# Finding the share of Se replaced by S that gives GeSnTeSe (R3m) the wanted mean nearest-neighbour distance

We seek the share of Se replaced by S at which GeSnTeSe (R3m) attains a mean nearest-neighbour distance of 2.810 Å to within 0.002 Å, determining it through LDA calculations in SIESTA 5.4.2. In practice this question can only be addressed at 0, 33.3, 66.7 and 100 %, since these are the only settings at which runs are possible.

The first run, at 100 %, gives 2.805 Å.

A value that is too low at the very end of the range leaves only the settings on one side to be tried, and the search accordingly moved to 66.7 %, where the result was 2.810 Å.

This lies within the tolerance, and the search ended there.